We seek, among 11 crystals that contain germanium, a crystal with a Debye temperature of 555 K. A deviation of 20 K is accepted. Each candidate is calculated separately with PBEsol, using VASP.

We begin with known results. Earlier calculations provide the volume per atom of each candidate, as listed below.

| candidate | structure | volume per atom (Å³) |
|---|---|---|
| Ti2GeSnO8 | Immm | 10.60 |
| Ge3SnO8 | Immm | 10.13 |
| ZrSiGe4N8 | R3m | 10.33 |
| GeC | wurtzite | 11.87 |
| ZnGeSn2O6 | R3 | 12.02 |
| NaGe2 | CdI2 type | 23.20 |
| Ba3GeO | Pm-3m | 29.82 |
| Si7Ge | P3m1 | 20.33 |
| Si3Ge2Sn | P3m1 | 23.06 |
| ZrHfTiGeO8 | P2 | 12.46 |
| MoSiGe | I4mm | 14.06 |

The choice is guided by a trend. For crystals that contain germanium, those with a larger volume per atom mostly show a lower Debye temperature.

A first calculation, for GeC, gives a Debye temperature of 733 K. Too high. We move to a larger volume per atom and select Si7Ge, with 20.33 Å³. There the value is 562 K. The search is complete after two runs. This is the crystal sought.